Calculations with MACE-MPA-0, run in MACE, were used to find the biaxial strain in the (0001) plane that brings the density of VMoN2 (P-3m1) to 7.9 g/cm³, allowing a deviation of 0.1 g/cm³. For this question the available runs cover -2.4, -1.2, 0, +1.2 and +2.4 % only.

The search begins at 0 %, where the result is 7.6 g/cm³. Given that stretching a crystal usually lowers its density, a result that is too low calls for a move toward -1.2 %. The run there gives 7.7 g/cm³. A straight line through the last two runs reaches the target at about -3.6 %. The nearest available setting is -2.4 %, which gives 7.9 g/cm³. At -2.4 % the calculation gives 7.9 g/cm³, which is close enough to 7.9 g/cm³. In all, three runs were needed.